Mean nearest-neighbour distance among crystals of space group Imm2 that contain oxygen

Which of these 11 crystals of space group Imm2 that contain oxygen reaches a mean nearest-neighbour distance of 1.572 Å? A miss of up to 0.020 Å is allowed. We compute the mean nearest-neighbour distance of one candidate after another, using MACE-MPA-0 in MACE.

We start from the mean atomic mass, which is known for all candidates:

| candidate | mean atomic mass (u) |
|---|---|
| Mg2Cd2SiGeO8 | 35.9 |
| Zn3CdSn2O8 | 48.1 |
| Si3Ge2O10 | 26.0 |
| MgZn2O3 | 33.8 |
| BeCo2O3 | 29.1 |
| HfTi2WO8 | 48.8 |
| ZrHfTiO6 | 46.0 |
| HfTi2TaO8 | 48.6 |
| Na2LiN3O6 | 15.9 |
| Zn6CdO7 | 44.0 |
| Zn3TeO2 | 59.3 |

In crystals of space group Imm2 that contain oxygen, mean atomic mass and mean nearest-neighbour distance mostly move together. Those with a higher mean atomic mass tend to have a larger mean nearest-neighbour distance. We choose with this in mind.

1. Start with HfTi2WO8. The calculated mean nearest-neighbour distance is 1.974 Å.
2. The result is above the target. We move to Si3Ge2O10, with a lower mean atomic mass of 26.0 u. Its result is 1.654 Å.
3. The last two results, joined by a straight line, point to a mean atomic mass of roughly 20.2 u. Next: Na2LiN3O6 (15.9 u), result 1.559 Å.

So this crystal is the one sought. We stop here.